# The density across crystals that contain carbon: looking for a given value

Among 11 crystals that contain carbon, one with a density of 5.282 g/cm³ is wanted. Results within 0.200 g/cm³ count as a match. The density comes from rVV10 calculations in VASP, done for one candidate after another. The mean atomic mass does not need to be calculated. The table lists it for every candidate.

| candidate | structure | mean atomic mass (u) |
|---|---|---|
| H13C14S2N2 | P-1 | 8.8 |
| InHgB2C2 | P-3m1 | 60.2 |
| Te2C | Pa-3 | 89.1 |
| TaMo2CN2 | P-6m2 | 68.8 |
| SiSn3C2 | P3m1 | 68.0 |
| Ti2CCl2 | P-3m1 | 35.7 |
| Se2C | P4_2/mnm | 56.7 |
| Se2C | CdI2 type | 56.7 |
| H3C3S | P2_1/c | 10.2 |
| H4C5 | P2_1/c | 7.1 |
| TiGeSnC | R3m | 62.8 |

Among crystals that contain carbon, a higher mean atomic mass mostly goes with a higher density. This is known from earlier results. It helps us choose the next candidate.

The first crystal to be calculated is SiSn3C2. It gives 5.720 g/cm³. This is too high. The next choice is TiGeSnC, which has a lower mean atomic mass of 62.8 u. Its result is 5.176 g/cm³. The target of 5.282 g/cm³ is met within the tolerance. The search over crystals took two runs.